Matching a required elastic constant C12 within crystals that contain selenium

The search covers 13 crystals that contain selenium. Target: an elastic constant C12 of 34 GPa, tolerance 2 GPa. Each candidate is calculated separately with MACE-MPA-0 in MACE 0.3.16.

Known mean nearest-neighbour distances of the candidates, from earlier calculations, are as follows.

<table>
<tr><th>candidate</th><th>mean nearest-neighbour distance (Å)</th></tr>
<tr><td>Fe4Sb2TeSe (P-6m2)</td><td>2.548</td></tr>
<tr><td>GaAuSe2 (P3m1)</td><td>2.494</td></tr>
<tr><td>LaYSe3 (P3m1)</td><td>2.926</td></tr>
<tr><td>ZrPbSeO2 (P4/mmm)</td><td>2.414</td></tr>
<tr><td>Zn3CdSe2S2 (R3m)</td><td>2.424</td></tr>
<tr><td>ZnHgTeSe (P3m1)</td><td>2.659</td></tr>
<tr><td>LiYSeO (P3m1)</td><td>2.185</td></tr>
<tr><td>Pb2SeS (R-3m)</td><td>3.044</td></tr>
<tr><td>CaNi2Se4 (spinel)</td><td>2.528</td></tr>
<tr><td>Mg2Zn3Se4S (R3m)</td><td>2.474</td></tr>
<tr><td>Hg6TeSe4S (P3m1)</td><td>2.703</td></tr>
<tr><td>ZnFe2Se4 (spinel)</td><td>2.419</td></tr>
<tr><td>AgSe3 (Im-3m)</td><td>2.796</td></tr>
</table>

Among crystals that contain selenium, mean nearest-neighbour distance and elastic constant C12 mostly move in opposite directions in earlier results: a larger mean nearest-neighbour distance goes with a lower elastic constant C12. The search uses this.

First run: AgSe3, giving 27 GPa. To raise the value, a crystal with a smaller mean nearest-neighbour distance is taken: Hg6TeSe4S, at 2.703 Å. Its result is 34 GPa. Hg6TeSe4S gives 34 GPa, which meets the target. Search complete.